Which of 8 crystals of space group P2_1/c that contain nitrogen has a bulk modulus of 101.69 GPa, within 4.00 GPa? We calculate the bulk modulus candidate by candidate with PET-MAD-S 1.6 in UPET 0.3.1.

The table below lists the formation energy of each candidate from earlier calculations.

| candidate | formation energy (eV/atom) |
|---|---|
| BeAgN | -0.251 |
| ZnSiN2 | -0.908 |
| LiScN2F2 | -2.085 |
| BeInN | -0.472 |
| LiScI2N2 | -0.943 |
| LiScBr2N2 | -1.151 |
| BeCuN | -0.451 |
| LiScN2Cl2 | -1.293 |

Earlier results for crystals of space group P2_1/c that contain nitrogen show that those with a higher formation energy mostly have a higher bulk modulus. This guides the choice of the next candidate. We begin with BeInN and find 67.99 GPa. The result lies below the target. We move to a higher formation energy and choose BeAgN (-0.251 eV/atom), which yields 104.31 GPa. This crystal matches the target of 101.69 GPa, and the search stops after two runs.